### Selecting from crystals that contain hafnium by density

Which of 9 crystals that contain hafnium has a density of 11.917 g/cm³, within 0.200 g/cm³? We calculate the density one candidate at a time with PBEsol in Quantum ESPRESSO 7.5.

For guidance, the mean atomic mass of each candidate is listed:

| candidate | structure | mean atomic mass (u) |
|---|---|---|
| HfInAu2 | Heusler | 171.81 |
| HfAlPd2 | I4/mmm | 104.58 |
| HfCo2Si | P4/mmm | 81.11 |
| ZrHf2VN4 | P3m1 | 69.40 |
| HfTiGe2 | Amm2 | 92.90 |
| Zr2Hf2CN2 | P2 | 82.78 |
| Li8HfO6 | R-3 | 22.00 |
| Hf2TiNbN4 | Pmmm | 69.22 |
| Hf2SiGeO8 | Cmm2 | 48.81 |

Earlier results for crystals that contain hafnium show that a higher mean atomic mass mostly goes with a higher density, which guides the choice. First, Zr2Hf2CN2 is calculated: 10.121 g/cm³. Too low. A higher mean atomic mass is needed, so HfAlPd2 (mean atomic mass 104.58 u) is calculated, giving 10.853 g/cm³. Since the value lies below the target, we turn to HfInAu2, whose mean atomic mass is higher at 171.81 u. It gives 15.285 g/cm³. The search ends without a match. The results so far and the guiding rule place the wanted mean atomic mass between 104.58 u and 171.81 u, but no untried candidate falls in this interval. The closest result is that of HfAlPd2, at 10.853 g/cm³.